Screening of crystals of space group P4/mbm for density

The search seeks, among 13 crystals of space group P4/mbm, one with a density of 1.443 g/cm³ to within 0.300 g/cm³, calculating each candidate in turn with PBE in VASP.

Each candidate's mean atomic mass, known in advance, is given below.

```json
[
  {"candidate": "Ta2Sn3", "mean atomic mass (u)": 143.6},
  {"candidate": "Li3H2", "mean atomic mass (u)": 4.6},
  {"candidate": "Be3H2", "mean atomic mass (u)": 5.8},
  {"candidate": "LiAlH3", "mean atomic mass (u)": 7.4},
  {"candidate": "In", "mean atomic mass (u)": 114.8},
  {"candidate": "Hf2SnTe2", "mean atomic mass (u)": 146.2},
  {"candidate": "Te", "mean atomic mass (u)": 127.6},
  {"candidate": "B3N2", "mean atomic mass (u)": 12.1},
  {"candidate": "Al2Pt", "mean atomic mass (u)": 83.0},
  {"candidate": "Si", "mean atomic mass (u)": 28.1},
  {"candidate": "Na3SF", "mean atomic mass (u)": 24.0},
  {"candidate": "BiSb2O2", "mean atomic mass (u)": 96.9},
  {"candidate": "Ba3C2", "mean atomic mass (u)": 87.2}
]
```

The choice is guided by earlier results for crystals of space group P4/mbm, in which the density is mostly higher where the mean atomic mass is higher.

The first calculation, of Ta2Sn3, yields 10.906 g/cm³.

Too high, so the search turns to a lower mean atomic mass, choosing Li3H2 (4.6 u), which gives 0.753 g/cm³.

From the last two results, a linear estimate gives a mean atomic mass of about 14.0 u. The closest candidate left is B3N2 (12.1 u), which gives 1.781 g/cm³.

To lower the result, Be3H2, with a lower mean atomic mass of 5.8 u, is calculated next: 1.510 g/cm³.

It is thus the crystal sought, found after four runs.